## Target electron affinity in films that contain sulfur

Which of 12 films that contain sulfur has an electron affinity of 4.21 eV, within 0.06 eV? The electron affinity is calculated with AM05 in SIESTA, one candidate at a time. The geometries used here were relaxed with PBEsol first. The band gap of every candidate has been calculated before. These values appear in the table.

| candidate | crystal structure | film | band gap (eV) |
|---|---|---|---|
| Ge3TeSeS(11-20) | P3m1 | 7.9 Å | 0.843 |
| CdSiCS(11-20) | P3m1 | 6.7 Å | 0.964 |
| Zn2CdSeS2(100) | Imm2 | 3.9 Å | 2.748 |
| Zn5Te2Se2S(11-20) | R3m | 8.1 Å | 2.201 |
| ZrGeSO3(001) | – | 10 Å, S at the surface | 1.065 |
| MgZn2S3(100) | I-4m2 | 7.7 Å | 3.019 |
| ZrS2(001) | P2_1/c | 12.4 Å | 0.963 |
| GaInS3(010) | Cc | 13.3 Å | 1.617 |
| HfSnS4(010) | Pc | 18.9 Å | 0.477 |
| ZnHgS2(11-20) | P3m1 | 3.9 Å | 2.669 |
| Sn2SeS(110) | – | 8 Å, S at the surface | 0.717 |
| GaCuTeS(11-20) | R3m | 6.0 Å | 0.319 |

For films that contain sulfur, band gap and electron affinity mostly move in opposite directions in earlier results. A larger band gap thus points to a smaller electron affinity. This rule is limited to films that contain sulfur. For the first candidate, Zn2CdSeS2(100), the electron affinity is 3.09 eV. The result is below the target, so we pick a crystal with a smaller band gap. This is ZrGeSO3(001), with 1.065 eV. It yields 4.68 eV. A straight line through the last two results puts the target at a band gap of about 1.562 eV. Of the remaining candidates, GaInS3(010) comes nearest, at 1.617 eV. It gives 4.17 eV. This crystal is the one we were looking for. The search ends after three runs.